Among 12 indium-doped crystals, one with a change in volume per atom of 4.14 % is sought, within 0.10 %. The candidates are calculated one by one with PET-OMat-S in UPET. The following values of the distance to the site's neighbours were calculated earlier. There is one per candidate.

| candidate | crystal structure | defect | mean distance to neighbours (Å) |
|---|---|---|---|
| CaMgS2 | R-3m | In-doped, cell of 28 atoms | 2.766 |
| PbSe | rock salt | In-doped, cell of 32 atoms | 3.032 |
| ZrHfO4 | Cmmm | In-doped, cell of 24 atoms | 2.185 |
| MgZnO2 | C2/m | In-doped, cell of 36 atoms | 2.218 |
| Si6GeC5 | Pmm2 | In-doped, cell of 48 atoms | 2.184 |
| SrZn2P2 | P-3m1 | In-doped, cell of 30 atoms | 2.588 |
| TiRuO4 | Cmmm | In-doped, cell of 24 atoms | 2.161 |
| ZrGeO4 | P4/nbm | In-doped, cell of 24 atoms | 2.073 |
| Mg3Zn2O5 | Immm | In-doped, cell of 50 atoms | 2.201 |
| MgZnCdO3 | Cm | In-doped, cell of 36 atoms | 2.104 |
| Si3Ge12Sn | Pm | In-doped, cell of 32 atoms | 2.658 |
| KNiF3 | cubic perovskite | In-doped, cell of 30 atoms | 2.129 |

Earlier results for indium-doped crystals show a trend. Those with a larger distance to the site's neighbours mostly have a smaller change in volume per atom. This trend guides the choice of candidates.

The first crystal tried is In-doped Mg3Zn2O5, with a change in volume per atom of 1.91 %. This lies below the target. Next is In-doped ZrGeO4, whose distance to the site's neighbours is smaller, at 2.073 Å. Its result is 4.23 %. This crystal is the one that was searched for.